Which of these 14 films that contain magnesium has a surface energy of 0.47 J/m², within 0.03 J/m²? Each candidate is calculated in turn, with MACE-MPA-0 in MACE 0.3.16. We start from known values. Earlier calculations give the following mean nearest-neighbour distance for the candidates:

\begin{tabular}{lrrr}
\hline
candidate & crystal structure & film & mean nearest-neighbour distance (Å) \\
\hline
Mg5TeS4(11-20) & R-3m & 5.7 Å & 2.581 \\
MgSnO2(010) & P2\_1/m & 5.3 Å & 2.024 \\
Mg2P2O7(110) & C2/m & 5.0 Å & 1.635 \\
LaMg(110) & CsCl type & 11.2 Å & 3.406 \\
MgMoN2(11-20) & P6\_3/mmc & 5.8 Å & 2.027 \\
La2MgTiO6(010) & P2\_1/c & 8.4 Å & 2.039 \\
MgO(10-10) & P6\_3/mmc & 15.2 Å & 2.006 \\
Ba2MgAs2(100) & Cmc2\_1 & 4.5 Å & 2.806 \\
MgZn3Cd2O6(100) & C2 & 15.2 Å & 2.010 \\
Mg2SeS(11-20) & R3m & 8.3 Å & 2.453 \\
Mg3Zn2O5(110) & I4/mmm & 4.3 Å & 2.126 \\
MgCdSeS(11-20) & P3m1 & 6.3 Å & 2.477 \\
MgTiO3(11-20) & R-3 & 10.1 Å & 1.903 \\
MgCu2O3(100) & Pmmn & 4.1 Å & 1.895 \\
\hline
\end{tabular}

In films that contain magnesium, the surface energy is mostly lower where the mean nearest-neighbour distance is larger. Earlier results show this, and we use it to choose.

The first candidate is MgCu2O3(100). Its surface energy comes out at 0.83 J/m². The last result is too high. So a crystal with a larger mean nearest-neighbour distance is next: Mg2SeS(11-20), with 2.453 Å. It gives 0.48 J/m². This crystal matches the target 0.47 J/m². The search stops after two runs.